This search covers 13 crystals of space group P1. The target is a transverse speed of sound of 0.84 km/s, within 0.10 km/s, and each candidate gets its own PET-OMat-S+D3(BJ) run in UPET 0.3.1.

Each candidate's mean atomic mass is given here:

```
candidate       mean atomic mass (u)
Mg3ZnTeSe3                        63
Al5Ga3Sb7As                       79
Mg3Zn5Te2Se6                      71
YAlIn2N4                          50
AlGa2In3As6                       80
Ga4InAs2P3                        64
Ga3InS6                           52
Rb2Au2I3Cl3                      105
Cd2GeSnAsP3                       73
Hf3Si6Ge3N16                      41
Mg3Zn3Hg2Se4S4                    70
Mg4SiGeSn2N8                      34
Rb2Au2ICl5                        87
```

We use a trend from earlier results for crystals of space group P1: where the mean atomic mass is higher, the transverse speed of sound is mostly lower. For Cd2GeSnAsP3, the first candidate, the transverse speed of sound is 2.47 km/s. Above target. Rb2Au2I3Cl3 has a higher mean atomic mass, 105 u, and gives 0.81 km/s. That matches 0.84 km/s. The search ends after two runs.